The aim is to find the biaxial strain in the (001) plane at which the density of states near the Fermi level of La2ZnAu (P4/mmm) reaches 0.784 states/eV per atom, within 0.004 states/eV per atom. This is determined with r2SCAN calculations in VASP. The geometries were taken from earlier relaxations with PBE. Runs are available at 0, +0.8, +1.6 and +2.4 % and at no intermediate or further settings.

The run at +2.4 % is the first and gives 0.872 states/eV per atom. With the first run at the edge of the range giving too high a value, the search could only move in one direction. +1.6 % was therefore used next and gave 0.837 states/eV per atom. The last step went in the right direction but not far enough, so the next run is at +0.8 %. It gives 0.806 states/eV per atom. Drawing a straight line through the last two points puts the target near +0.23 %. The run at 0 %, the nearest available setting, gives 0.782 states/eV per atom. Since this is close enough to 0.784 states/eV per atom, the search is complete.